### Among crystals that contain caesium, a crystal with the wanted mean nearest-neighbour distance

We want to find which of 16 crystals that contain caesium has a mean nearest-neighbour distance of 3.5305 Å, within 0.0400 Å. We calculate the mean nearest-neighbour distance for one candidate at a time with r2SCAN+rVV10 in VASP 6.6.1.

Each candidate comes with a known mean atomic mass, listed in the table below.

| candidate | structure | mean atomic mass (u) |
|---|---|---|
| Cs2CaH2Cl2 | P4/mmm | 54.12 |
| CsF | rock salt | 75.95 |
| CsKAgAuCl6 | F-43m | 68.95 |
| Cs2PtI6 | Fm-3m | 135.81 |
| CsCl | CsCl type | 84.18 |
| Cs2TeCl6 | Fm-3m | 67.35 |
| Cs2Te | antifluorite | 131.14 |
| CsCaBr3 | cubic perovskite | 82.54 |
| CsBr | CsCl type | 106.41 |
| Cs2SeCl6 | Fm-3m | 61.94 |
| Cs2GeCl6 | Fm-3m | 61.24 |
| CsCaCl3 | cubic perovskite | 55.87 |
| CsKScAgCl6 | F-43m | 53.75 |
| CsNaTa2O6 | Amm2 | 61.38 |
| CsKAgSbCl6 | F-43m | 61.43 |
| CsAu | CsCl type | 164.94 |

For crystals that contain caesium, earlier results link a higher mean atomic mass to a larger mean nearest-neighbour distance in most cases, and this guides the choice.

The first candidate is Cs2Te, and its mean nearest-neighbour distance is 3.8444 Å.

With the result above the target, we turn to a lower mean atomic mass. The candidate CsBr has a mean atomic mass of 106.41 u and gives 3.6959 Å.

Drawing a straight line through the last two points, we find the target at a mean atomic mass of roughly 78.87 u. We choose CsF, whose mean atomic mass of 75.95 u lies closest, and obtain 2.9769 Å.

To raise the result, we look for a crystal with a higher mean atomic mass. CsCl, at 84.18 u, gives 3.5404 Å.

The search stops here, after four runs, because this crystal meets the target closely enough.